For ScInN2 (P-4m2), I searched for the biaxial strain in the (001) plane that sets its effective hole mass to 1.09 mₑ, within 0.01 mₑ, using PBEsol in VASP. The settings available to me were limited to -1, -0.5, 0, +0.5 and +1 %.

The first calculation, at +0.5 %, comes out at 1.14 mₑ. Too high, but a single run does not show which way the value moves. A second run at 0 % gives 1.12 mₑ. The last step helped but was not enough. Going on to -1 %, I obtained 1.07 mₑ. By a straight line through the last two points, the target should lie around -0.60 %. At -0.5 %, the nearest setting, the result is 1.09 mₑ. This is within the tolerance, so the search is over.